We searched among 14 crystals that contain boron for one with an effective hole mass of 0.74 mₑ, within 0.02 mₑ, calculating the effective hole mass of one candidate at a time with r2SCAN in the unnamed plane-wave code. Earlier calculations had given the band gap for every candidate. These values are collected in the following table.

| candidate | band gap (eV) |
|---|---|
| SiBPN4 (R3) | 4.8 |
| GaB4As5 (Cm) | 0.8 |
| GaAg2BS4 (I-4) | 2.1 |
| B3SbAsP (P3m1) | 0.6 |
| B6SbP5 (P31m) | 1.2 |
| SrB2C2 (I4/mcm) | 0.6 |
| GaCu2BSe4 (I-4) | 1.3 |
| GaAg2BTe4 (I-4) | 1.1 |
| Al2B4Sb2AsP3 (Cm) | 0.7 |
| B2PN (Cm) | 1.4 |
| ScBN2 (Pmc2_1) | 1.8 |
| AlInBP3 (Cm) | 0.9 |
| Sc3Al3In5BN12 (P31m) | 1.4 |
| Al2B4Sb2As3P (Cm) | 0.7 |

Among crystals that contain boron, earlier results showed that the effective hole mass was mostly larger where the band gap was larger. The search followed this trend.

1. The search started with GaB4As5. Its effective hole mass was 0.23 mₑ.
2. The last value fell short of the target, so GaAg2BS4, with its larger band gap of 2.1 eV, was calculated next, giving 0.85 mₑ.
3. A straight line through the last two results put the target at a band gap of about 1.9 eV. Of the remaining candidates, ScBN2 came nearest, at 1.8 eV, and gave 0.74 mₑ.

The result was within the tolerance of the target, which identified this crystal as the one sought.